## Search among crystals that contain molybdenum for a given density

A density of 12.8 g/cm³, with a tolerance of 0.2 g/cm³, is to be found among 11 crystals that contain molybdenum. Each candidate is calculated separately with MACE-MPA-0 in MACE. For each candidate, the mean atomic mass is already available:

| candidate | structure | mean atomic mass (u) |
|---|---|---|
| CoRu5Mo2 | Amm2 | 95 |
| Co3Mo3SiGe2 | P-6 | 71 |
| HfMoN2 | P-3m1 | 76 |
| Cr3Mo3CN5 | P3m1 | 44 |
| CrMoBiSb3 | Pm | 120 |
| WMoSi4 | P4/nmm | 65 |
| TiMoN | R3m | 53 |
| IrMo | P-3m1 | 144 |
| TaMoCN | P3m1 | 76 |
| TiTaWMo | Pmmn | 127 |
| AlRu2Mo | Heusler | 81 |

The choice was guided by a trend seen in earlier results for crystals that contain molybdenum: a higher mean atomic mass mostly comes with a higher density.

The first candidate is Co3Mo3SiGe2, for which a density of 9.1 g/cm³ is obtained. To bring the result up, CrMoBiSb3 was tried, having a higher mean atomic mass of 120 u. It gives 8.3 g/cm³. Contrary to the rule of thumb, CrMoBiSb3 moved the result away from the target. Mean atomic mass alone does not decide the outcome, and the search goes on. To bring the result up, IrMo was tried, having a higher mean atomic mass of 144 u. It gives 16.1 g/cm³. From a straight line through the two most recent results, a mean atomic mass of about 134 u is expected to meet the target. TiTaWMo, with 127 u, is nearest among those left and yields 12.8 g/cm³. This crystal meets the tolerance and is the one that was looked for.